The volume per atom of WMo3Te7Se (P3m1) as a function of the biaxial strain in the (0001) plane

A search was made for the biaxial strain in the (0001) plane at which the volume per atom of WMo3Te7Se (P3m1) equals 25.663 Å³ to within 0.060 Å³, using r2SCAN+rVV10 as implemented in VASP. Calculations are available only at -1.5, -0.75, 0, +0.75 and +1.5 %, so the search is confined to these settings.

At 0 %, the initial run yields 25.098 Å³. Because stretching a crystal usually gives it more volume, a result that is too low points to the side of the range where +0.75 % lies, and the run at that setting gave 25.379 Å³. Drawing a straight line through the last two points suggests a setting of about +1.51 %. The calculation at +1.5 %, the nearest possible value, gives 25.660 Å³. This is close enough to the target of 25.663 Å³, and the search ended after three runs.